Problem: for Zn2PI (R3m), which pressure brings the density to 4.915 g/cm³ within 0.009 g/cm³? Each trial is a PET-MAD-S 1.6+D3(BJ) calculation in UPET 0.3.1. The available settings are limited to 0, 0.5, 1 and 1.5 GPa.

We begin at 0 GPa and obtain 4.785 g/cm³. With the value too low and given that pressure raises the density, the search moves to 0.5 GPa. Result: 4.854 g/cm³. By a straight line through the last two runs, the target lies at about 0.94 GPa. Running 1 GPa, the closest available, yields 4.915 g/cm³. Close enough to 4.915 g/cm³, within the tolerance. Done.